Target: a volume per atom of 18.01 Å³, within 0.50 Å³. Candidates: 13 crystals that contain gallium. Method: PBE in VASP, one crystal per run.

The table below gives the known mean atomic mass of each candidate.

```
candidate    structure  mean atomic mass (u)
Cr3Ga4Ni9        Pm-3m                 60.19
Sc2GaPt        Heusler                 88.68
AlGa3AsN3         Amm2                 44.14
EuGaRu2As         I4mm                 99.75
MgGaInO4           R3m                 38.98
Zr3Mn2Ga6         Pmmn                 72.90
GaIn3SbAs3          Pm                 95.09
Sc2AlGaN4          R3m                 30.33
Tm4Al6Ga6Co      Im-3m                 77.35
Al6GaBAs8         P3m1                 52.61
YMn6Ga6           Immm                 64.37
LiMg6GaO8       P4/mmm                 21.91
Ti2Cr3Ga3Au   P6_3/mcm                 73.10
```

In earlier results for crystals that contain gallium, candidates with a higher mean atomic mass mostly showed a larger volume per atom. That trend guides the selection here. The calculation for YMn6Ga6, our first candidate, returns 14.79 Å³. Too low. We move to a crystal with a higher mean atomic mass, namely Tm4Al6Ga6Co (77.35 u), which gives 18.19 Å³. That result is within the tolerance, so this crystal is the one sought.